## A target Young's modulus among crystals that contain cobalt

We searched 14 crystals that contain cobalt for a Young's modulus of 63.6 GPa (tolerance 5.0 GPa), calculating one candidate after another with SevenNet-0 in SevenNet. The table gives the volume per atom of each candidate, taken from earlier calculations.

| candidate | structure | volume per atom (Å³) |
|---|---|---|
| Fe2CoNi | Pmm2 | 11.351 |
| Co3PdIr | P2/m | 12.646 |
| Co3PbC | Pm-3m | 11.895 |
| MnCoNi5Ir | Pmmm | 11.511 |
| Hf3Co4Ni2Si6 | F222 | 13.486 |
| CoPt2RuSi4 | Pm | 13.969 |
| CoNiMoSi6 | P3m1 | 13.879 |
| CoS | rock salt | 12.797 |
| MgCd2CoO4 | P3m1 | 14.550 |
| Co3Ni3Pt2 | Pm | 12.373 |
| FeCo3 | C2/m | 11.065 |
| Al4Co | R-3m | 14.967 |
| Fe2Co3Ni6Pt | Pm | 11.329 |
| MnCo2Ni | Pmm2 | 10.913 |

For crystals that contain cobalt, earlier results show that a larger volume per atom mostly goes with a lower Young's modulus. The choice of candidate follows this.

For CoS, the first candidate, the Young's modulus is 107.8 GPa. Too high. A larger volume per atom should help, so CoPt2RuSi4 (13.969 Å³) comes next, giving 121.5 GPa. The rule of thumb fails for CoPt2RuSi4, whose result moved away from the target. Clearly the volume per atom is not the whole story, and the search continues. Since the value is too high, Al4Co is chosen next for its larger volume per atom of 14.967 Å³. It yields 61.9 GPa. This meets the target of 63.6 GPa, so it is the crystal in question.